Aim of this series: the thickness of a film with (010) faces giving NiSi (Pmmn) a work function of 4.868 eV within 0.004 eV, found from runs with PBEsol in Quantum ESPRESSO. Settings available for the runs: 6.5, 8.1, 9.8 and 11.4 Å. Nothing in between could be run.

The first run, at 8.1 Å, gave 4.914 eV. Since the value was too high and one run gave no direction, the next run was placed at 9.8 Å. Result: 4.955 eV. Since the last step had gone the wrong way, a run on the other side, at 6.5 Å, was made next. It gave 4.871 eV. The search ended here, since the result was inside the tolerance. Total: three runs.